### Selection among crystals that contain titanium by minimum direct gap

Which of 11 crystals that contain titanium has a minimum direct gap of 3.944 eV, within 0.100 eV? The minimum direct gap is calculated with rSCAN in GPAW, one candidate at a time.

Known mean atomic masses of the candidates:

| candidate | structure | mean atomic mass (u) |
|---|---|---|
| CaTiO3 | cubic perovskite | 27.19 |
| TiGeO4 | F-43m | 30.75 |
| TiNiGe | half-Heusler | 59.73 |
| TiPdGe | half-Heusler | 75.64 |
| SrTiO3 | cubic perovskite | 36.70 |
| TiO2 | P3_121 | 26.62 |
| TiGe | zinc blende | 60.25 |
| TiO2 | P6_222 | 26.62 |
| TiO2 | P4_2/mnm | 26.62 |
| TiSnCl6 | Fm-3m | 47.41 |
| BaTiO3 | cubic perovskite | 46.64 |

For crystals that contain titanium, earlier results suggest that a higher mean atomic mass usually comes with a smaller minimum direct gap, so the choice follows that trend. For BaTiO3, chosen first, the result is 2.272 eV. This is too low, so a crystal with a lower mean atomic mass is taken next: TiO2 (P3_121), with 26.62 u. It gives 3.985 eV. With a result this close to 3.944 eV, this crystal is the one looked for, and the search is complete.